The biaxial strain in the (001) plane is sought at which Zn2CdO3 (Cm) has a volume per atom of 13.69 Å³, to within 0.02 Å³. The volume per atom is calculated with PBEsol using VASP. Runs can be performed at 0, +1.2, +2.4 and +3.6 %, and at no other setting.

A first calculation at 0 % gives 13.21 Å³. It is known that stretching a crystal usually gives it more volume. As the value was too low, the search moved to +2.4 %, and the result was 13.54 Å³. From a straight line through the two latest runs, the target lies at about +3.5 %. The nearest setting available is +3.6 %. It gives 13.70 Å³. The deviation from the target is within the tolerance. The search therefore ends.